For ScGaSi2O7 (C2), the mean nearest-neighbour distance depends on pressure. Which value gives 1.6879 Å, within 0.0010 Å? PBEsol calculations in VASP 6.6.1 decide. The choice of settings is fixed. Calculations can be done at 0, 5, 10 and 15 GPa, and at no other values.

Run one is at 0 GPa. It yields 1.7060 Å.

We know that pressure usually brings the atoms closer together. The current value is too high. This points to 10 GPa as the next setting. The result is 1.6881 Å.

The result matches 1.6879 Å within the tolerance. We stop here.